At what share of B replaced by Al does the electron affinity of BN (single layer) come to 1.621 eV, within 0.060 eV? The runs below, done with r2SCAN in VASP, answer this. I should say that runs are possible at 0, 25, 50, 75 and 100 % and at nothing in between.

The first run was at 25 %, with a result of 1.167 eV. This is below the target, but a single run doesn't show which way to move. A second run at 0 % gave 0.795 eV. A linear estimate from the last two runs gives about 56 %. The next run was therefore at 50 %, the nearest available setting, with a result of 1.630 eV. This result is close enough to 1.621 eV, so no further runs are needed. The search took three runs in total.